### Screening crystals that contain scandium for a wanted density

Search over 10 crystals that contain scandium for a density of 4.47 g/cm³ within 0.10 g/cm³. Method: optB88-vdW in CP2K 2026.2, one candidate per run. Each candidate's mean atomic mass is known beforehand and given below.

```
candidate           mean atomic mass (u)
ScHfV2W2 (Imm2)                   115.50
MgScB4 (Immm)                      18.75
ScInAsCl (R3m)                     67.54
ScB3N4 (Imm2)                      16.68
Sc2GeSe4 (R3m)                     68.35
Sc2GeTe2Se2 (Imm2)                 82.24
LuScAs2O8 (I-4m2)                  41.48
Sc2GeS4 (R3m)                      41.54
Sc6TeSe5 (P3m1)                    66.02
ScGaO3 (R3)                        32.54
```

In earlier results for crystals that contain scandium, mean atomic masses and densities mostly rise together, a higher mean atomic mass going with a higher density. This guides the choice. The first candidate is Sc2GeTe2Se2, with a density of 5.04 g/cm³. Above the target, so a lower mean atomic mass is needed: Sc2GeSe4, at 68.35 u, gives 4.53 g/cm³. This crystal is therefore the answer, found after two runs.